Among 9 crystals that contain tungsten, we looked for one with an elastic constant C33 of 420 GPa, within 10 GPa. The elastic constant C33 was calculated with PBE in Quantum ESPRESSO 7.5, candidate by candidate. The mean nearest-neighbour distance of every candidate was already known from earlier calculations. Here they are.

| candidate | mean nearest-neighbour distance (Å) |
|---|---|
| WSn2 (P6_422) | 2.9243 |
| WO3 (P6/mmm) | 1.9185 |
| WSiGe (I4mm) | 2.6469 |
| TiWO4 (I-4m2) | 1.9655 |
| WSi2 (P6_422) | 2.5786 |
| WPb2 (P6_422) | 2.9944 |
| WN (WC type) | 2.2035 |
| Li2WGeO6 (R-3) | 1.9266 |
| TiAl5CoW (P4/mmm) | 2.6542 |

The choice followed earlier results for crystals that contain tungsten. In these, the elastic constant C33 was mostly lower where the mean nearest-neighbour distance was larger.

1. We started with WPb2. It gave 181 GPa.
2. Below the target. A crystal with a smaller mean nearest-neighbour distance was needed. We took WSi2 (2.5786 Å), which gave 412 GPa.

This was the one. It met the target of 420 GPa, and the search ended after two runs.